Goal: find, among 11 crystals of four elements, a crystal whose longitudinal speed of sound is 4.3 km/s give or take 0.1 km/s. Method: SevenNet-0, code: SevenNet, one crystal per run. The table below lists the mean nearest-neighbour distance of each candidate, taken from earlier calculations.

```json
[
  {"candidate": "YAgSO (R3m)", "mean nearest-neighbour distance (Å)": 2.4471},
  {"candidate": "InNiCuAg (Pmmm)", "mean nearest-neighbour distance (Å)": 2.7205},
  {"candidate": "Hf2NbCN2 (P-3m1)", "mean nearest-neighbour distance (Å)": 2.2704},
  {"candidate": "Ca2FeMoSi2 (P-4m2)", "mean nearest-neighbour distance (Å)": 2.6207},
  {"candidate": "HfCo2PtSi4 (Pm)", "mean nearest-neighbour distance (Å)": 2.3775},
  {"candidate": "Cu4SiGeTe6 (Cm)", "mean nearest-neighbour distance (Å)": 2.5731},
  {"candidate": "SiGe3N4O2 (P1)", "mean nearest-neighbour distance (Å)": 1.7445},
  {"candidate": "Ca2TiRuO6 (Fm-3m)", "mean nearest-neighbour distance (Å)": 2.1084},
  {"candidate": "Zn2Be2SeS3 (P3m1)", "mean nearest-neighbour distance (Å)": 2.2271},
  {"candidate": "MgZnSeS (P3m1)", "mean nearest-neighbour distance (Å)": 2.4239},
  {"candidate": "Li2ZnSnS4 (I-4)", "mean nearest-neighbour distance (Å)": 2.3926}
]
```

To pick candidates we lean on earlier results for crystals of four elements: those with a larger mean nearest-neighbour distance mostly have a lower longitudinal speed of sound.

The first candidate is YAgSO. Its longitudinal speed of sound comes out as 4.1 km/s. Too low. The next candidate is Li2ZnSnS4, with a smaller mean nearest-neighbour distance of 2.3926 Å, and it gives 4.3 km/s. This is within the tolerance, so the search ends with this crystal after two runs.